The task is to find a crystal among 12 crystals of space group P3m1 that contain tellurium whose isotopically pure lattice thermal conductivity at 300 K is 2.0 W/(m K). A deviation of 0.1 W/(m K) is allowed. We calculate one candidate after another with PET-OMat-S in UPET 0.3.1. The Debye temperature of each candidate was calculated earlier. The next table gives these values.

```
candidate    elastic Debye temperature (K)
ZnCd3Te4                             166.4
MgCd5Te4Se2                          166.2
MgCdHgTe3                            153.2
ZnCd3Te2Se2                          181.7
ZnCd5Te4Se2                          171.6
Cd5HgTe4Se2                          156.9
Mg2ZnCdTe4                           180.9
Cd3HgTe2Se2                          159.4
Zn3Te2S                              242.2
MgCd3Te2Se2                          175.1
BeCd5Te4Se2                          175.8
Zn2Cd2Te3Se                          180.3
```

The choice is guided by earlier results for crystals of space group P3m1 that contain tellurium. In those, the Debye temperature and the isotopically pure lattice thermal conductivity at 300 K mostly increase together. A higher Debye temperature therefore points to a higher isotopically pure lattice thermal conductivity at 300 K. ZnCd5Te4Se2 is calculated first. Its isotopically pure lattice thermal conductivity at 300 K is 3.1 W/(m K). The result is above the target. The next candidate should have a lower Debye temperature. We take MgCdHgTe3, whose Debye temperature is 153.2 K. It gives 2.0 W/(m K). The result is close enough to the target. This crystal is the answer.